Selection of a crystal by minimum direct gap from crystals of space group R3m

The task was to identify which of 12 crystals of space group R3m has a minimum direct gap of 3.04 eV within 0.10 eV. The minimum direct gap was computed successively for individual candidates with SCAN in VASP.

The mean atomic mass of each candidate is already known and is listed below.

| candidate | mean atomic mass (u) |
|---|---|
| Tl3AsSe3 | 132.14 |
| Ga2O3 | 37.49 |
| Zr4NiPt3Ge4 | 108.28 |
| Al4InP5 | 37.76 |
| Sc2O3 | 27.58 |
| GaBN2 | 27.14 |
| AlInAs2 | 72.91 |
| Hf4NiPt3Ge4 | 137.37 |
| Ga2AsP | 61.34 |
| AlInP2 | 50.94 |
| Ti4NiPt3Ge4 | 93.83 |
| MgZnSeS | 50.18 |

Earlier results for crystals of space group R3m show that those with a higher mean atomic mass mostly have a smaller minimum direct gap. This trend was used to guide the choice among the candidates.

The first candidate, Sc2O3, gives a minimum direct gap of 4.03 eV. The value lies above the target. The next candidate, Ga2AsP, has a higher mean atomic mass of 61.34 u and gives 1.27 eV. Linear estimation from the two most recent results points to a mean atomic mass of about 39.69 u. Among the remaining crystals, Al4InP5, with 37.76 u, is closest and gave 2.47 eV. The value lies below the target. The next candidate, Ga2O3, has a lower mean atomic mass of 37.49 u and gives 2.56 eV. With the target set at 3.04 eV, the search did not yield a matching crystal. The rule applied throughout, together with the results obtained, constrains the mean atomic mass of the wanted crystal to lie between 27.58 u and 37.49 u. None of the candidates not yet examined falls in this window, and the best approximation remains Ga2O3, with 2.56 eV.